### Which strain along [110] under uniaxial stress gives Gd2CuO4 (I4/mmm) the wanted volume per atom

Which strain along [110] under uniaxial stress puts the volume per atom of Gd2CuO4 (I4/mmm) at 12.46 Å³, allowing 0.01 Å³ either way? Runs with PBEsol in VASP 6.6.1 provide the answer. The calculations could be run only at -1.5, -1, -0.5 and 0 %.

A first run at 0 % returns 12.53 Å³.

The value stands too high at this point. Because stretching a crystal usually gives it more volume, the right move is clear. The search goes to -1 %. There it finds 12.46 Å³.

That does it. The run at -1 % gives 12.46 Å³, and the target is reached after two runs.